Among 14 crystals of four elements, a crystal with a band gap of 0.49 eV, within 0.10 eV, was sought by calculating the band gap of one candidate after another with PBE in CP2K.

The table below lists the candidates together with their formation energy, taken from earlier calculations.

| candidate | structure | formation energy (eV/atom) |
|---|---|---|
| K2NbBiO6 | Fm-3m | -1.6682 |
| Hf2SiGeO8 | Pmmm | -2.6406 |
| Zr2TiPb3O9 | Cm | -2.4213 |
| MgCd2SnS4 | Pmm2 | -0.6867 |
| Sc6AlInN8 | Pmmm | -1.5561 |
| Hf3W3CN5 | P3m1 | -0.8435 |
| HfPbSO2 | P4/mmm | -2.0617 |
| MgAg2SiS4 | Pmn2_1 | -0.6530 |
| Ga3In2SbAs4 | R3m | -0.2291 |
| Ba2HfReO6 | P4/mmm | -2.7084 |
| LuYTa2O8 | C2 | -3.2951 |
| IrRuSiGe | P4mm | -0.2515 |
| Ca2ScTaO6 | P4/mmm | -3.1202 |
| Li4Hf2TaV | Pmm2 | 0.4126 |

For crystals of four elements, earlier calculations indicate that the band gap is mostly smaller where the formation energy is higher. The search made use of this.

Starting with Hf3W3CN5, the calculation gives a band gap of 0.00 eV. The value being too low, the search turns to Sc6AlInN8, which has a lower formation energy (-1.5561 eV/atom). Its calculated value is 0.52 eV. This crystal is therefore the one that was sought, and the search ended there.